This section describes a search among 14 films that contain nitrogen for an ionisation energy of 3.552 eV, allowing 0.100 eV. Candidates are calculated one at a time with PBEsol in Quantum ESPRESSO 7.5.

As a starting point, earlier calculations supply the mean nearest-neighbour distance of each candidate, summarised below.

```
candidate        crystal structure                     film  mean nearest-neighbour distance (Å)
ScInN2(110)                      –   9 Å, Sc at the surface                               2.2121
MgGeN2(010)                 Pna2_1                   10.0 Å                               1.8790
ScIn2N3(110)                     –  11 Å, Sc at the surface                               2.0845
MgSiN2(110)                  I-42d                   11.4 Å                               1.8051
ScAlN2(11-20)                 P3m1                    6.7 Å                               1.8877
CdCN2(110)                   I-42d                    6.9 Å                               1.4484
GaInAsN(11-20)                   –   7 Å, As at the surface                               2.1545
AlBPN(010)                      Cm                    6.1 Å                               1.7147
Sc3Al2N5(110)               I4/mmm                    4.3 Å                               2.0460
Ta3N5(001)                    Cmcm                   10.2 Å                               1.9494
HfNbNO3(100)                  P2_1                    9.9 Å                               1.9790
YSc4N5(001)                   I4/m                    4.6 Å                               2.1289
Al2GaP2N(11-20)               P3m1                    5.5 Å                               2.1015
Ca2BrN(11-20)                 R-3m                    3.7 Å                               2.3780
```

To guide the choice, we rely on earlier results for films that contain nitrogen: in these, a larger mean nearest-neighbour distance is mostly found together with a lower ionisation energy.

We begin with AlBPN(010), whose ionisation energy comes out at 4.988 eV. The result lies above the target, and we therefore turn to a crystal with a larger mean nearest-neighbour distance: Sc3Al2N5(110), whose mean nearest-neighbour distance is 2.0460 Å. It gives 3.569 eV. This is close enough to the target of 3.552 eV, so this is the crystal we set out to find.